# Matching the band gap of Cs6Cl4O (R-3c) to a target by changing the biaxial strain in the (0001) plane

The aim is to find the biaxial strain in the (0001) plane at which Cs6Cl4O (R-3c) has a band gap of 1.79 eV, to within 0.01 eV. Calculations use LDA in SIESTA. The geometries used here come from a prior PBE relaxation. The available settings are -2, -1, 0, +1 and +2 %. No other settings can be run.

First run: 0 %, giving 1.83 eV. The value is above the target. To find the direction, we run at -1 % and get 1.87 eV.

A linear estimate from the last two runs puts the target near +1.0 %. We run at +1 %, the closest setting, and get 1.79 eV. This is within the tolerance, so the search ends.